Among 11 crystals that contain gallium, we look for one whose effective hole mass comes to 0.25 mₑ, allowing 0.02 mₑ either way. We calculate the effective hole mass with PBEsol in VASP, one crystal at a time.

For each candidate, the band gap is already known from earlier calculations. The table that follows lists them.

| candidate | structure | band gap (eV) |
|---|---|---|
| Al2Ga2InAs3P2 | Pm | 0.74 |
| ScAl2GaIn2N6 | Cm | 1.60 |
| ScGaN2 | I4_1/amd | 1.45 |
| GaInS3 | R3c | 0.35 |
| Al4Ga2Sb5As | Cm | 0.47 |
| Al3GaP4 | P-43m | 1.49 |
| TaGaPt | half-Heusler | 0.99 |
| Ga2In5P7 | R3m | 0.58 |
| Al4GaIn5P10 | Pm | 1.18 |
| Al3GaB2N6 | P31m | 3.85 |
| Ga3AsP2 | I-4m2 | 1.28 |

Earlier calculations on crystals that contain gallium show a trend that guides our choice: crystals of this kind with a larger band gap mostly have a larger effective hole mass. The first candidate is Al4Ga2Sb5As. Its effective hole mass comes out as 0.13 mₑ. Since the value is too low, a crystal with a larger band gap is chosen next. This is Al2Ga2InAs3P2, with 0.74 eV, and it gives 0.18 mₑ. The last two results define a straight line, and that line meets the target at a band gap of about 1.12 eV. Of the remaining candidates, Al4GaIn5P10, with 1.18 eV, is the best match. It gives 0.24 mₑ. This matches the target of 0.25 mₑ, so this crystal is the one we were looking for. The search took three runs.